Suppose we need NaAs (P2_12_12_1) with a lattice parameter b of 6.126 Å, within 0.020 Å. Which pressure achieves this? Calculations with PET-OMat-S in UPET will tell. Calculations are available only at the following settings: 0, 1, 2, 3 and 4 GPa.

The first run, at 0 GPa, gives 6.285 Å. Recall that pressure usually shortens the lattice parameters. The value so far being too high, the next run takes 1 GPa, and the result is 6.205 Å. The linear estimate from the last two runs is about 2.0 GPa. Taking the nearest setting, 2 GPa, we find 6.119 Å. We have reached the target of 6.126 Å within the tolerance, so we stop.